Using PBE in VASP, candidates from 9 crystals of space group P321 are calculated in turn to find a density of 0.99 g/cm³, within 0.20 g/cm³. Candidates with their known mean atomic mass:

```json
[
  {"candidate": "Li3H2", "mean atomic mass (u)": 5},
  {"candidate": "Ba3TaGa3Si2O14", "mean atomic mass (u)": 47},
  {"candidate": "Br", "mean atomic mass (u)": 80},
  {"candidate": "Al3Si2I", "mean atomic mass (u)": 44},
  {"candidate": "Na2C3", "mean atomic mass (u)": 16},
  {"candidate": "Be3H2", "mean atomic mass (u)": 6},
  {"candidate": "Be5Te", "mean atomic mass (u)": 29},
  {"candidate": "CaH12Cl2O6", "mean atomic mass (u)": 10},
  {"candidate": "Y2AlN3", "mean atomic mass (u)": 41}
]
```

Guide for the choice: in earlier results for crystals of space group P321, mean atomic mass and density mostly rise together, a higher mean atomic mass with a higher density. The search begins with Li3H2, whose density is 0.73 g/cm³. That is below the target, so the next candidate should have a higher mean atomic mass: CaH12Cl2O6, whose mean atomic mass is 10 u. It gives 1.68 g/cm³. A linear estimate from the last two results points to a mean atomic mass near 6 u. The closest remaining candidate is Be3H2, at 6 u, which gives 0.96 g/cm³. That matches the target of 0.99 g/cm³ within the tolerance. Search done after three runs.